## Searching crystals of two elements for a target maximum zone-centre phonon frequency without LO shift

The search covers 14 crystals of two elements. The goal is a maximum zone-centre phonon frequency without LO shift of 402.3 cm⁻¹ within 20.0 cm⁻¹, calculated for each candidate in turn with GAM in VASP.

The table gives the mean atomic mass, already known, for every candidate.

| candidate | structure | mean atomic mass (u) |
|---|---|---|
| RuO2 | rutile | 44.36 |
| MgO2 | Pa-3 | 18.77 |
| Sc2Se3 | C2/m | 65.37 |
| VGa | Cmcm | 60.33 |
| Sc2O3 | C2/m | 27.58 |
| RuSe2 | rutile | 86.34 |
| RuS2 | rutile | 55.06 |
| NbPt2 | I4/mmm | 161.02 |
| NiSi2 | fluorite | 38.29 |
| PtSi2 | fluorite | 83.75 |
| Y2O3 | P-3m1 | 45.16 |
| NbPt | CsCl type | 143.99 |
| Pt2Mo | I4/mmm | 162.04 |
| Sc2S3 | C2/m | 37.22 |

The choice follows a trend from earlier results for crystals of two elements. Where the mean atomic mass is higher, the maximum zone-centre phonon frequency without LO shift is mostly lower.

1. You start with RuO2, which gives 639.8 cm⁻¹.
2. That is too high, so the next candidate has a higher mean atomic mass: RuSe2, with 86.34 u. It gives 235.6 cm⁻¹.
3. The last two points suggest, on a straight line, a mean atomic mass of roughly 69.03 u. Among the remaining crystals Sc2Se3 is closest, at 65.37 u. Its result is 269.4 cm⁻¹.
4. The result lies below the target. You move to a lower mean atomic mass and pick Y2O3 (45.16 u), which yields 465.4 cm⁻¹.
5. From a linear estimate, the target sits at a mean atomic mass of about 51.67 u. RuS2, with 55.06 u, is the nearest candidate left and gives 415.9 cm⁻¹.

The value is close enough to 402.3 cm⁻¹, so this crystal is the answer.